### Finding the pressure at which Ti2Al3Co (P4mm) reaches a target mean nearest-neighbour distance

We look for the pressure at which Ti2Al3Co (P4mm) has a mean nearest-neighbour distance of 2.586 Å. A difference of 0.002 Å is allowed. The runs use PBEsol in VASP 6.6.1. We can only run the calculation at 0, 2.5, 5 and 7.5 GPa. No other settings are available.

We begin with 0 GPa and obtain 2.601 Å. With the value too high, and knowing that pressure usually brings the atoms closer together, we choose 2.5 GPa. This run gives 2.585 Å. The result lies within the tolerance of the target value. We stop. To hit 2.586 Å exactly, the setting would be about 2.34 GPa, interpolated between the runs.